We look for the share of Se replaced by S at which In2TeSe (single layer) has a mean nearest-neighbour distance of 2.6408 Å, within 0.0040 Å, using PBEsol in SIESTA 5.4.2. Runs are possible only at the following settings: 0, 33.3, 66.7 and 100 %.

At 33.3 %, the first result is 2.6920 Å.

The result lies too high. A single run shows no direction, so we add one at 100 %, giving 2.6409 Å. That is within the tolerance, which ends the search after two runs.